Which of 10 films that contain lutetium has an ionisation energy of 5.354 eV, within 0.100 eV? We calculate the ionisation energy one candidate at a time with PBE in Quantum ESPRESSO.

Earlier calculations give the band gap of each candidate:

```
candidate,crystal structure,film,band gap (eV)
LuAlO3(11-20),R3c,7.9 Å,3.651
LaLuO3(100),Pnma,12.0 Å,3.197
LaLu2AlO6(11-20),–,"8 Å, Al at the surface",3.776
La3LuO6(11-20),P3m1,5.8 Å,2.468
Lu2Si2O7(110),C2/m,5.3 Å,3.658
LaLu2ScO6(11-20),–,"8 Å, Sc at the surface",2.682
LuN(001),rock salt,11.8 Å,0.248
LuScBiSb(11-20),R3m,4.3 Å,0.505
La2LuYO6(010),Cm,3.8 Å,2.860
Lu2O3(0001),P-3m1,11.5 Å,3.908
```

Earlier results for films that contain lutetium show that a larger band gap mostly goes with a higher ionisation energy, which guides the choice. LuN(001) is tried first, with an ionisation energy of 3.307 eV. The value is too low. La3LuO6(11-20), with a larger band gap (2.468 eV), gives 3.836 eV. Since the value lies below the target, we turn to Lu2O3(0001), whose band gap is larger at 3.908 eV. It gives 6.614 eV. Linear estimation suggests a band gap of about 3.255 eV. Among those left, LaLuO3(100) (3.197 eV) is closest, with a result of 5.306 eV. This crystal is the one sought, and the search ends.